Calculations with PBEsol in the unnamed plane-wave code determine which uniaxial strain along x brings the volume per atom of SnO (P4/nmm) to 16.29 Å³, within 0.02 Å³. Runs are possible only at the following settings: 0, +0.6, +1.2, +1.8, +2.4 and +3 %.

The search starts at +1.2 %, which gives 16.37 Å³. So far the result is too high. It is known that stretching a crystal usually gives it more volume. The next setting is therefore 0 %, and it yields 16.18 Å³.

By a linear estimate through the last two points, the target lies at about +0.69 %. The next run uses +0.6 % and yields 16.28 Å³. The value is within the tolerance. The search ends.